This entry finds the biaxial strain in the (0001) plane at which the minimum direct gap of Sc2AlGaN4 (P3m1) reaches 2.60 eV, within 0.01 eV. Calculations with PBEsol in VASP supply each value. Only the settings -0.8, 0, +0.8 and +1.6 % are available for this search.

The search begins at 0 %, which yields 2.64 eV. The result lies above the target. A second run at +1.6 % shows the direction and gives 2.55 eV. A straight line through the last two runs reaches the target at about +0.71 %. The nearest available setting is +0.8 %, and it gives 2.60 eV. This meets the target: +0.8 % gives 2.60 eV, after three runs.